**Finding a target volume per atom among crystals of four elements**

We search 13 crystals of four elements for one whose volume per atom equals 8.936 Å³ within 0.600 Å³. Each candidate requires a calculation with HSE06, carried out in the unnamed plane-wave code.

Each candidate's mean atomic mass is available beforehand and is shown in the table.

```
candidate    structure  mean atomic mass (u)
TiVCN             P4mm                    31
CrWAsO          P4/nmm                    82
TaVSi2P2          P4mm                    58
TlCu2BSe4          I-4                    82
La2GaAg3O6        C2/m                    64
CoCuAuSn          Pmmm                   110
KSrNb2O6        P4/mmm                    41
GeSn2TeSe3          Cm                    96
CdGeAsP     I2_12_12_1                    73
Ga2CuAgSe4         I-4                    78
AlInAu2O4         R-3m                    75
BaSrNi2S6        P-6m2                    53
MgCd2HgSe4       I-42m                    96
```

Among crystals of four elements, a higher mean atomic mass has mostly been found together with a larger volume per atom in earlier results. The search makes use of this.

The search opens with AlInAu2O4. Its volume per atom is 12.863 Å³. The value is above the target, which points to a lower mean atomic mass. Accordingly, TaVSi2P2 (mean atomic mass 58 u) is calculated and gives 13.942 Å³. The calculation for TaVSi2P2 does not follow the rule of thumb, since it moved away from the target. The mean atomic mass alone is therefore not decisive, and the search continues. Since the value lies above the target, KSrNb2O6 follows, with its lower mean atomic mass of 41 u. It yields 12.807 Å³. Since the value lies above the target, TiVCN follows, with its lower mean atomic mass of 31 u. It yields 9.101 Å³. This crystal is therefore the one that was sought, and the search ends here.